To find which of 11 crystals of space group P4/mmm reaches a longitudinal speed of sound of 4.310 km/s within 0.100 km/s, we ran SevenNet-0 calculations in SevenNet, one candidate at a time.

Earlier calculations had given the mean nearest-neighbour distance for every candidate, as shown in the following table.

| candidate | mean nearest-neighbour distance (Å) |
|---|---|
| WSiGe | 2.670 |
| LaGa2BiO6 | 2.114 |
| CsLaPb2O6 | 2.335 |
| CsLaGe2O6 | 2.118 |
| CsLaSn2O6 | 2.236 |
| K2TaNbO6 | 2.186 |
| Ba2TiPbO6 | 2.210 |
| Tl2PBr | 3.208 |
| Th2SiGeTe2 | 3.083 |
| MnFe3Ni12 | 2.501 |
| Ba2LiGaO4 | 2.126 |

Among crystals of space group P4/mmm, a larger mean nearest-neighbour distance had mostly gone with a lower longitudinal speed of sound in earlier results, and we chose candidates accordingly.

For LaGa2BiO6, the first candidate, the result was 5.900 km/s.

Since the result was too high, we chose MnFe3Ni12, with a larger mean nearest-neighbour distance (2.501 Å). Its result was 5.392 km/s.

Too high. The next candidate, WSiGe, had a larger mean nearest-neighbour distance of 2.670 Å and came out at 4.718 km/s.

This was too high, so a crystal with a larger mean nearest-neighbour distance came next: Th2SiGeTe2, whose mean nearest-neighbour distance is 3.083 Å. It gave 3.647 km/s.

After four runs, the search was stopped. The earlier results and the search rule pointed to a mean nearest-neighbour distance between 2.670 Å and 3.083 Å for a target of 4.310 km/s. No untried candidate lay in that interval, and the nearest value found was 4.718 km/s, for WSiGe.